Which of 9 crystals of space group P-3m1 that contain oxygen has an elastic constant C11 of 150.51 GPa, within 5.00 GPa? To find out, we run MACE-MPA-0 calculations in MACE 0.3.16, one candidate per run.

Earlier calculations have the formation energy for all the candidates, listed below.

| candidate | formation energy (eV/atom) |
|---|---|
| LaSc2AlO6 | -3.2195 |
| Li2Mg2Pb2O5 | -1.8148 |
| YAl2InO6 | -2.8847 |
| SrZrAl2O6 | -3.0524 |
| ScAl3O6 | -3.2199 |
| Ba2SrHf3O9 | -3.5240 |
| ScGa3O6 | -2.3754 |
| ScIn3O6 | -2.1111 |
| YScAl2O6 | -3.3770 |

So for crystals of space group P-3m1 that contain oxygen, earlier results say the formation energy and the elastic constant C11 mostly move in opposite directions. A higher formation energy tends to mean a lower elastic constant C11, and we pick on that basis.

1. The first candidate is ScGa3O6, and it gives 275.22 GPa.
2. The result exceeds the target, and the search turns to a higher formation energy. The choice is Li2Mg2Pb2O5, at -1.8148 eV/atom, which yields 147.67 GPa.

So the search is over, since this crystal is the one being looked for.